## Searching among crystals of space group Pmm2 for a target volume per atom

To find a crystal with a volume per atom of 23.78 Å³, within 0.30 Å³, among 12 crystals of space group Pmm2, the candidates are calculated successively with GFN1-xTB in tblite 0.8.0.

The table below gives the mean atomic mass of every candidate, which is known in advance.

| candidate | mean atomic mass (u) |
|---|---|
| Ga4SbAsP2 | 67 |
| Ge11Sn5 | 87 |
| Al3Ga3As2P4 | 47 |
| In6As4PN | 86 |
| GaIn5BiP5 | 84 |
| Al8As7P | 48 |
| Al2Ga2SbAs3 | 67 |
| Si3Ge2PbC2 | 58 |
| SiGe7 | 67 |
| B4SbAsP2 | 38 |
| Al4SbAsP2 | 46 |
| Al5GaAs5P | 51 |

For crystals of space group Pmm2, earlier results suggest that a higher mean atomic mass usually accompanies a larger volume per atom, and the candidates are chosen with this in mind.

The search begins with In6As4PN, whose volume per atom is calculated to be 25.30 Å³. Being too high, this value points to a crystal with a lower mean atomic mass. GaIn5BiP5, with 84 u, is calculated next and gives 27.77 Å³. With GaIn5BiP5, the result moves away from the target, in contrast to what the rule of thumb suggests. Since the mean atomic mass is clearly not decisive by itself, the search is continued. Being too high, this value points to a crystal with a lower mean atomic mass. Al2Ga2SbAs3, with 67 u, is calculated next and gives 23.82 Å³. This crystal thus satisfies the criterion, and the search ends here.